For Si4GeSn3 (P3m1), we search for the biaxial strain in the (0001) plane that brings the density to 4.422 g/cm³, accepting any result within 0.010 g/cm³. All runs use PET-MAD-S 1.6 in UPET. Runs are available at -1.6, -0.8, 0, +0.8 and +1.6 % and at no other settings.

The search opens with a run at 0 %, which gives 4.345 g/cm³. The value obtained so far is too low. Since stretching a crystal usually lowers its density, the next run uses −1.6 %, which gives 4.451 g/cm³. From the last two results, a linear estimate places the target at roughly −1.16 %. The run at −0.8 %, the nearest available setting, yields 4.397 g/cm³. The search ends without a match. The target of 4.422 g/cm³ falls between the results of −1.6 % and −0.8 %, which are adjacent among the available settings, yet neither comes within the tolerance. Of the two, −0.8 % is closer, at 4.397 g/cm³, and linear interpolation puts the target near −1.17 %.